The task is to find a pressure for InN (wurtzite). At that pressure, the mean nearest-neighbour distance should be 2.116 Å, within 0.005 Å. Calculations with MACE-MPA-0 in MACE 0.3.16 answer this. The settings at which a calculation may be performed are restricted to 0, 5, 10, 15 and 20 GPa.

A first calculation at 0 GPa gives 2.188 Å. So far the result was too high. It is known that pressure usually brings the atoms closer together. That pointed to 5 GPa as the next setting. The run gave 2.159 Å.

The last change helped but fell short. Continue in the same direction to 10 GPa. There the value is 2.135 Å. The last two runs give a straight line. That line hits the target at roughly 14.0 GPa. So the next run is at 15 GPa. It yields 2.115 Å. The value is close enough to the target. No further runs are needed.